### Tuning the minimum direct gap of SiC (R3m) by strain along [1-100] under uniaxial stress

The aim is to find the strain along [1-100] under uniaxial stress that gives SiC (R3m) a minimum direct gap of 2.989 eV, to within 0.006 eV. Runs with PBEsol in VASP 6.6.1 settle the question. Runs are available only at the following settings: 0, +1.2, +2.4 and +3.6 %.

The search starts at 0 %, which gives 3.071 eV.

A first run at the edge of the range gave too high a value. There is nothing further out to try, so the search moves inward to +1.2 %, which yields 3.031 eV.

A linear estimate based on the last two runs suggests +2.5 %. Since +2.4 % is the nearest setting available, that is where the next run goes. It gives 2.991 eV.

This is close enough to 2.989 eV, so no further runs are needed.